The aim was a density of 4.320 g/cm³ for Al2SbAs (P3m1), to within 0.010 g/cm³, by adjusting the biaxial strain in the (10-10) plane. The calculations used LDA in CP2K. Runs are possible at -3.6, -2.4, -1.2 and 0 % and at no other settings.

At 0 %, the calculation gives 4.118 g/cm³. Because stretching a crystal usually lowers its density, and the current value is too low, the appropriate next step is -2.4 %. The run there gives 4.254 g/cm³. A straight line through the last two runs reaches the target at about -3.6 %. The nearest available setting is -3.6 %, which gave 4.323 g/cm³. That is close enough to the target of 4.320 g/cm³, and the search concludes after three runs.